At which pressure does Mn3PtN (R-3m) attain a lattice parameter a of 5.30 Å, within 0.01 Å? The question was addressed by a series of PBEsol calculations in VASP. Calculations are available only at 0, 4, 8 and 16 GPa.

The first run, at 0 GPa, gave 5.39 Å. It is known that pressure usually shortens the lattice parameters. Because the current value is too high, 4 GPa was chosen next, and it yielded 5.30 Å. The required value of 5.30 Å is reproduced within the tolerance. No further settings were tried.